The question is at which biaxial strain in the (001) plane the in-plane stress of Al2InAsP2 (I-4m2) reaches 0.9 GPa, within 0.2 GPa. Calculations with GFN1-xTB in tblite 0.8.0 answer it. Only the settings -3, -1.5, +1.5 and +3 % are available for runs.

A first run at -3 % gives -2.5 GPa. The current value is too low. It is known that more stretching needs more tensile stress. The next setting is chosen on that basis. The run uses -1.5 %. It gives -1.2 GPa. A straight line through the last two runs reaches the target at about +0.9 %. The nearest available setting is +1.5 %. It gives 1.0 GPa. This value is within the tolerance around the target of 0.9 GPa. The search is complete after three runs.